**Finding the share of B replaced by Al that gives BN (P-6m2) a chosen mean nearest-neighbour distance**

For BN (P-6m2), we search for the share of B replaced by Al that brings the mean nearest-neighbour distance to 1.4873 Å, allowing a deviation of 0.0200 Å. All runs use rVV10 in the unnamed plane-wave code. Only the following settings are available for runs: 0, 16.7, 50, 83.3 and 100 %.

The run at 0 % comes first and gives 1.4528 Å. An initial calculation at the limit of the range gave a value below the target. Only settings in one direction are therefore left, and 16.7 % follows with 1.4929 Å. This result is close enough to the target of 1.4873 Å, and we stop here after two runs.